We are looking for a band gap of 5.049 eV, within 0.200 eV, among 11 crystals that contain zirconium. The band gap is calculated for one crystal at a time, with PBE in CP2K 2026.2. Keep in mind that the geometries come from an earlier relaxation with r2SCAN.

To guide the choice, we use the mean atomic mass, which is known for all candidates:

| candidate | structure | mean atomic mass (u) |
|---|---|---|
| ZrTiGe2O6 | Amm2 | 38 |
| Zr2HfTiN4 | Pmm2 | 58 |
| ZrTiS4 | R-3m | 45 |
| Zr3Ge2PbC2 | Cmm2 | 81 |
| CaZr2PbO6 | I-42m | 53 |
| ZrSi2C3 | I-4m2 | 31 |
| Ba2ZrTiO6 | P4mm | 51 |
| Y4ZrHfO10 | Amm2 | 49 |
| ZrHfSiGe | Pmm2 | 93 |
| ZrSi3O8 | P3 | 25 |
| ZrW6 | Fmmm | 171 |

Among crystals that contain zirconium, a higher mean atomic mass has mostly gone with a smaller band gap in earlier results, which tells us where to look.

1. Starting with Zr2HfTiN4, we get 0.000 eV.
2. Being below the target, the result points to a lower mean atomic mass. For ZrSi3O8 (mean atomic mass 25 u), the calculation gave 5.097 eV.

This crystal meets the target, and we have found it after two runs.